The task is to find, among 12 crystals that contain tungsten, a crystal whose density of states near the Fermi level is 0.26 states/eV per atom, with a tolerance of 0.02 states/eV per atom. Each candidate is calculated in turn using LAK in VASP 6.6.1. The calculations use structures that had previously been relaxed with r2SCAN. The mean atomic mass is already known for every candidate and is listed in the table below.

| candidate | structure | mean atomic mass (u) |
|---|---|---|
| TiTaWC | P-6m2 | 106 |
| Ta2WN3 | Amm2 | 98 |
| IrW | Pmma | 188 |
| WP2 | C2/m | 82 |
| Ta2W3 | Fmmm | 183 |
| TiTa2W3 | P2/m | 160 |
| WGeC2 | R3m | 70 |
| WC2 | P6_222 | 69 |
| ZrAlW2C4 | C2/m | 67 |
| W2Ge | P-31m | 147 |
| Na2TiWO6 | P4/mmm | 37 |
| VW2CN2 | Amm2 | 76 |

Earlier results for crystals that contain tungsten show that those with a higher mean atomic mass mostly have a higher density of states near the Fermi level. This guides the choice of the next candidate.

The search begins with Na2TiWO6, for which the calculation gives 0.06 states/eV per atom. As the result lies below the target, the next choice is WP2, with a higher mean atomic mass of 82 u. It gives 0.26 states/eV per atom. Since this agrees with 0.26 states/eV per atom, the crystal sought has been found, after two runs.